Mean nearest-neighbour distance among crystals of four elements

Given 9 crystals of four elements, we look for one whose mean nearest-neighbour distance equals 2.6286 Å within 0.0300 Å, calculating candidates one by one with r2SCAN in VASP. The candidates and their known mean atomic masses:

```
candidate	mean atomic mass (u)
ScAl2Ag3O6 (C2/m)	43.21
AlGaInP3 (I4mm)	50.74
ZrSi3Ge3C (P3m1)	50.67
MgAl2AgAu2 (P-3m1)	96.68
Mg2ZnTeSe2 (P-3m1)	66.59
Nb2VCN2 (I4mm)	46.13
Ga2CdGeAs4 (I-42m)	78.02
Hf2VIrO8 (Cmm2)	60.68
MgZnC2N4 (I2_12_12_1)	21.22
```

Among crystals of four elements, a higher mean atomic mass mostly goes with a larger mean nearest-neighbour distance, according to earlier results. The search uses this rule. For ScAl2Ag3O6, the first candidate, the calculation gives 1.9834 Å. This is too low, so a crystal with a higher mean atomic mass is tried next: Ga2CdGeAs4, whose mean atomic mass is 78.02 u. It gives 2.4696 Å. Linear estimate from the last two points: a mean atomic mass of about 89.40 u. The closest remaining candidate is MgAl2AgAu2, at 96.68 u, which gives 2.6979 Å. Result: no crystal found. The target was 2.6286 Å, and by the guiding rule the mean atomic mass of a suitable crystal should lie between 78.02 u and 96.68 u. None of the candidates not yet tried has mean atomic mass in this interval. The nearest value obtained was 2.6979 Å, for MgAl2AgAu2.